Which of 9 films that contain hydrogen has an ionisation energy of 4.06 eV, within 0.10 eV? We calculated the ionisation energy with PBEsol in VASP 6.6.1, one candidate at a time.

The following table gives the band gap of the candidates, taken from earlier calculations.

| candidate | crystal structure | film | band gap (eV) |
|---|---|---|---|
| NaLi2H3(10-10) | P-3m1 | 13.1 Å | 2.753 |
| CaHF(110) | half-Heusler | 5.7 Å | 3.741 |
| MgH2(100) | rutile | 20.1 Å | 3.047 |
| CuH(11-20) | wurtzite | 8.5 Å | 0.745 |
| Y2H2C(11-20) | P-3m1 | 3.6 Å | 0.828 |
| CaPbH4(100) | Pmn2_1 | 5.4 Å | 0.872 |
| BaSrH2Cl2(100) | – | 9 Å, Sr at the surface | 3.848 |
| LiHC2O2(010) | P-1 | 9.4 Å | 2.945 |
| K2HBrO(100) | P2_1/m | 12.6 Å | 3.381 |

Earlier results for films that contain hydrogen show that those with a larger band gap mostly have a higher ionisation energy. This trend was used to guide the choice among the candidates. We began with CaHF(110), for which the ionisation energy is 4.60 eV. With the value above the target, the search moved to LiHC2O2(010), a crystal with a smaller band gap (2.945 eV), which gives 6.28 eV. Contrary to the rule of thumb, the result for LiHC2O2(010) moved away from the target, indicating that the band gap is not the only factor. As the result exceeds the target, we turned to a crystal with a smaller band gap, namely Y2H2C(11-20) (0.828 eV), which yields 2.64 eV. As the result falls short of the target, we turned to a crystal with a larger band gap, namely NaLi2H3(10-10) (2.753 eV), which yields 4.06 eV. As this value matches the target within the tolerance, the search ends with this crystal, after four runs in total.